Goal: find, among 12 crystals of four elements, a crystal with a formation energy of -2.7858 eV/atom, within 0.1000 eV/atom. We run r2SCAN in the unnamed plane-wave code on one candidate at a time.

The table below collects the volume per atom of the candidates, as found in earlier calculations.

```
candidate            volume per atom (Å³)
ScZn2Te3H (P-6m2)                   20.68
In5As2P2N (R3m)                     24.66
Al3GaInSb5 (R3m)                    30.44
SrTa2PbO6 (Fm-3m)                   13.22
Hg5Te2Se2S (R3m)                    31.15
NaLi2TlTe3 (P4/mmm)                 32.31
BeCd4Te4Se (R3m)                    31.39
Si3SnSe7S (P1)                      27.53
Ba2CaTi3O9 (Cmmm)                   12.31
Al2In2Sb3As (Imm2)                  25.03
K3NaSe2O8 (P-3m1)                   15.78
Ca2TiSnO6 (Fm-3m)                   12.19
```

Looking at earlier results for crystals of four elements, we see that a larger volume per atom usually comes with a higher formation energy. That tells us where to look. We start with K3NaSe2O8, and its formation energy comes out at -1.5398 eV/atom. Too high. Next is Ca2TiSnO6, whose volume per atom is smaller at 12.19 Å³, and it gives -2.8537 eV/atom. That matches the target of -2.7858 eV/atom within the tolerance, so this crystal is the one we wanted.